**Pressure required for a target volume per atom in Si2GeO6 (C222)**

This entry documents a search for the pressure at which Si2GeO6 (C222) attains a volume per atom of 14.216 Å³ (tolerance 0.050 Å³), using rigid-ion Morse in LAMMPS 22 Jul 2025. Calculations are available only at the following settings: 0, 2.5, 5, 7.5 and 10 GPa.

The first run, at 0 GPa, gives 14.889 Å³. As pressure lowers the volume per atom, and the value obtained so far was too high, the search continued with 5 GPa. The result was 14.351 Å³. The last step moved in the right direction but not far enough. The next run, at 7.5 GPa, gives 14.108 Å³. The search ends without a match. Settings 5 GPa and 7.5 GPa are neighbours, and their results bracket 14.216 Å³, yet both fall outside the tolerance. Linear interpolation places the target at roughly 6.4 GPa. The nearest result is that of 7.5 GPa, namely 14.108 Å³.